The task is to find the share of In replaced by Ga at which InP (zinc blende) has a mean nearest-neighbour distance of 2.518 Å, within 0.008 Å. I use LDA calculations in GPAW for it. Keep in mind that the setup allows 0, 25, 50, 75 and 100 % and nothing else.

The first run, at 100 %, gives 2.354 Å.

A value below the target came from the very first run, which used an extreme setting. Only the settings on the opposite side are left, and 50 % is tried next, giving 2.406 Å.

That is the right direction, but not yet far enough. At 25 %, further on, I get 2.429 Å.

The value moves toward the target without reaching it, so I go on to 0 % and get 2.518 Å.

That result is close enough to 2.518 Å, and the search ends after four runs.

Here are all of those runs in one table, in the order I made them.

```
share replaced (%)  mean nearest-neighbour distance (Å)
100                                               2.354
50                                                2.406
25                                                2.429
0                                                 2.518
```